## Searching crystals of space group Pmmm for a target maximum atomic spin moment

The task is to find, among 10 crystals of space group Pmmm, a crystal whose maximum atomic spin moment is 1.79 μB within 0.06 μB. Calculations with WC in SIESTA 5.4.2 treat one candidate after another. The structures used here had first been relaxed with PBEsol. Known from earlier work, the density of states near the Fermi level of each candidate is shown below.

\begin{tabular}{lr}
\hline
candidate & DOS within 0.2 eV of the Fermi level (states/eV per atom) \\
\hline
CoCu2Pt & 1.127 \\
Ni3Pd & 1.637 \\
Fe2Ni3Pt3 & 0.798 \\
Fe2CoNi5 & 0.629 \\
Fe2Co3Ni3 & 0.805 \\
Fe2CoPt & 1.013 \\
CoNi2Pt & 1.188 \\
Fe2NiPt & 0.603 \\
MnFeNi3Pd3 & 0.664 \\
Fe2PdPt & 0.641 \\
\hline
\end{tabular}

For crystals of space group Pmmm, previous calculations show a trend: as the density of states near the Fermi level rises, the maximum atomic spin moment mostly falls. A higher density of states near the Fermi level therefore suggests a smaller maximum atomic spin moment.

The calculation for MnFeNi3Pd3, the first candidate, gives 3.83 μB. This is too high, so a crystal with a higher density of states near the Fermi level is next: Ni3Pd, with 1.637 states/eV per atom. It gives 0.71 μB. A straight line through the last two results puts the target at a density of states near the Fermi level of about 1.300 states/eV per atom. Of the remaining candidates, CoNi2Pt comes nearest, with 1.188 states/eV per atom, and it gives 1.80 μB. With a value this close to the target of 1.79 μB, this crystal is the answer, found after three runs.